We searched for the biaxial strain in the (001) plane at which Zn2Si (antifluorite) had a strain normal to the plane of 1.373 %, allowing a deviation of 0.200 %. All runs used r2SCAN in the unnamed code. We could only run calculations at -2, -1, +1 and +2 %, so we limited the search to these settings.

Our first run was at -2 %. It gave 2.399 %. At this point the value was too high. We knew that a crystal that is stretched in a plane usually gets thinner across it, so we chose +1 % as the next setting, on the side that this pointed to. It gave -1.224 %. We drew a straight line through the last two results. It crossed the target at about -1.2 %, so we ran the nearest available setting, -1 %, and got 1.374 %. The value lay within the tolerance, and the search was complete after three runs.